## Screening indium-doped crystals that contain silicon for a crystal with a given substitution energy

To find a crystal among 12 indium-doped crystals that contain silicon whose substitution energy is 2.16 eV, within 0.20 eV, we run PBEsol calculations in the unnamed plane-wave code for one candidate at a time. The following table gives the distance to the site's neighbours of the candidates, as found in earlier calculations.

| candidate | crystal structure | defect | mean distance to neighbours (Å) |
|---|---|---|---|
| Si3CO8 | C2 | In-doped, cell of 48 atoms | 2.0491 |
| Si2Sn | Cm | In-doped, cell of 36 atoms | 2.5995 |
| Si5Sn | P-3m1 | In-doped, cell of 36 atoms | 2.6399 |
| Si3Ge3Sn2 | P3m1 | In-doped, cell of 32 atoms | 2.6889 |
| Si4SnC5 | R3m | In-doped, cell of 40 atoms | 2.1309 |
| Mg2Zn2SiGeS8 | C2/m | In-doped, cell of 28 atoms | 2.5783 |
| MgSiO3 | Cmcm | In-doped, cell of 60 atoms | 2.0840 |
| PdPtSi2 | P2_1/m | In-doped, −3% biaxial strain in the (010) plane, cell of 32 atoms | 2.7048 |
| CoSi | CsCl type | In-doped, cell of 32 atoms | 2.6177 |
| CoSi2 | fluorite | In-doped, cell of 24 atoms | 2.4397 |
| MoSi2 | P6_222 | In-doped, cell of 27 atoms | 2.6980 |
| ZnCu2SiS4 | Pmn2_1 | In-doped, cell of 32 atoms | 2.6244 |

Earlier results help here. Among indium-doped crystals that contain silicon, those whose distance to the site's neighbours is larger mostly have a substitution energy that is lower, and this guides the choice. Starting with In-doped Si3Ge3Sn2, we obtain 0.64 eV. That falls short, so a crystal with a smaller distance to the site's neighbours is next. For In-doped Mg2Zn2SiGeS8, with a distance to the site's neighbours of 2.5783 Å, we find −0.23 eV. Here the rule of thumb fails: In-doped Mg2Zn2SiGeS8 lies further from the target, which shows that the distance to the site's neighbours is not the only factor. Since the result is too low, we move to In-doped CoSi2, whose distance to the site's neighbours of 2.4397 Å is smaller. Its result is 2.19 eV. The result agrees with 2.16 eV within the tolerance, so this is the crystal that was sought.